This entry records a search among 10 crystals of space group P1 that contain selenium for one with a Young's modulus of 45 GPa, within 2 GPa. Candidates are calculated one after another with Stillinger-Weber, using LAMMPS.

For reference, the table below lists the mean nearest-neighbour distance of every candidate from previous calculations.

```
candidate       mean nearest-neighbour distance (Å)
ZnCd8Hg3Se10S2                                2.561
Zn2Cd3TeSeS3                                  2.468
Zn4TeSeS2                                     2.411
Zn4Cd8Te4Se3S5                                2.514
CdHg4Te4Se                                    2.718
ZnCd4HgSe5S                                   2.531
Cd12TeSeS10                                   2.537
Zn10TeSe3S6                                   2.390
Cd4TeSeS2                                     2.572
Hg4TeSeS2                                     2.584
```

Earlier results for crystals of space group P1 that contain selenium show that those with a larger mean nearest-neighbour distance mostly have a lower Young's modulus, which guides the choice of candidate.

First, Cd12TeSeS10 is calculated: 93 GPa. Too high, so CdHg4Te4Se is chosen next for its larger mean nearest-neighbour distance of 2.718 Å. Its result is 44 GPa. This is the crystal being sought, so the search ends here.